Goal: a minimum direct gap of 11.0 eV for SrF2 (fluorite), within 0.1 eV, set by pressure. All runs are G0W0@PBE calculations in VASP 6.6.1. Geometries come from an earlier relaxation with PBEsol. Only the following settings are available for runs: 0, 3, 6 and 12 GPa.

The search begins at 3 GPa, with a result of 10.5 eV. The result falls short of the target. A second run at 0 GPa, to find the direction, gives 10.3 eV. A straight line through the last two runs reaches the target near 10.5 GPa. The nearest available setting, 12 GPa, gives 11.0 eV. The target is met within the tolerance, which ends the search.